This search looked among 8 crystals of space group Cmcm that contain iodine for one with a minimum direct gap of 4.4 eV, within 0.1 eV, calculating one candidate after another with r2SCAN in VASP.

The candidates, with their volume per atom from earlier calculations, were as follows.

```
candidate  volume per atom (Å³)
AgI                      29.015
AgPbI3                   36.889
TlI                      40.162
CsBaI3                   52.982
TlCdI3                   37.518
CsCu2I3                  36.528
TlGeI3                   37.192
KI                       42.073
```

The candidates were ordered using earlier results for crystals of space group Cmcm that contain iodine: in those, a larger volume per atom mostly meant a larger minimum direct gap.

First, CsCu2I3 was calculated: 2.6 eV. Being too low, the result pointed to a larger volume per atom. CsBaI3 (52.982 Å³) was calculated next and gave 4.3 eV. Its result matched 4.4 eV within the tolerance, which made it the crystal looked for.